Selecting from crystals of three elements by mean nearest-neighbour distance

Which of 13 crystals of three elements has a mean nearest-neighbour distance of 2.272 Å, within 0.030 Å? The mean nearest-neighbour distance is calculated for one candidate at a time with SOGGA in VASP. The candidates and their mean atomic mass, which is already known, are given below.

| candidate | structure | mean atomic mass (u) |
|---|---|---|
| MgBi2O6 | P4_2/mnm | 59.8 |
| SrTiO3 | cubic perovskite | 36.7 |
| NaGaSe2 | I-42d | 62.7 |
| Ni5PdGe3 | Amm2 | 68.6 |
| TaInO4 | P2/c | 60.0 |
| LaScO3 | P-6m2 | 46.4 |
| WSO2 | P4/mmm | 62.0 |
| Ir3Ru3W2 | P-6m2 | 155.9 |
| ZrTaC2 | P-6 | 74.0 |
| CaCuBi | P6_3/mmc | 104.2 |
| CaZrN2 | R-3m | 39.8 |
| ZnCuTe2 | P3m1 | 96.0 |
| AlSiP3 | Pnma | 29.6 |

Among crystals of three elements, a higher mean atomic mass has in earlier results mostly gone together with a larger mean nearest-neighbour distance. The search makes use of this tendency.

The search starts with CaCuBi, and the result is 2.840 Å.

Being too high, the last result points to a lower mean atomic mass. AlSiP3, with 29.6 u, is calculated next and gives 2.253 Å.

This is the crystal that was sought, and the search ends here.